A survey of crystals that contain germanium for a chosen effective electron mass

The question here is which of 10 crystals that contain germanium has an effective electron mass of 1.024 mₑ, within 0.030 mₑ, with the effective electron mass calculated for one candidate at a time at the rSCAN level in GPAW 26.7.0. The minimum direct gap of each candidate is known from earlier calculations and is listed in the following table.

```
candidate     structure  minimum direct gap (eV)
TiNiGe     half-Heusler                      1.6
Ag2GeS3          Cmc2_1                      1.1
GeS2              I-42d                      3.1
Si2Ge             P-3m1                      1.5
TiPdGe     half-Heusler                      1.6
TiPtGe     half-Heusler                      1.9
Li2GeS3          Cmc2_1                      3.0
GeSe2             I-42d                      2.2
TaIrGe     half-Heusler                      2.0
GeTe                R3m                      0.9
```

Among crystals that contain germanium, earlier results indicate that a larger minimum direct gap mostly goes together with a larger effective electron mass, which served as a guide in selecting the next candidate.

The search starts with TiPtGe, for which the calculation gives 0.566 mₑ. The value lies below the target, which points to a candidate whose minimum direct gap is larger. For Li2GeS3, with 3.0 eV, the result is 0.741 mₑ. Too low a result leads next to GeS2, whose minimum direct gap of 3.1 eV is larger, and the calculation gives 1.025 mₑ. This crystal is therefore the one that was sought, and the search ended there.